Calculations with r2SCAN in the unnamed code are used to find the pressure at which the lattice parameter a of ZrMo2 (cubic Laves) comes to 7.48 Å, allowing a deviation of 0.01 Å. Only the settings 0, 2.5, 5 and 10 GPa are accessible to calculation.

A first calculation at 0 GPa yields 7.59 Å. The next run uses 5 GPa and gives 7.53 Å. This setting was chosen because the value so far was too high, and pressure usually shortens the lattice parameters. According to a straight line through the last two points, the target lies at about 9.2 GPa. Of the available settings, 10 GPa is nearest. It yields 7.48 Å. This value lies within the tolerance, so no further runs are needed.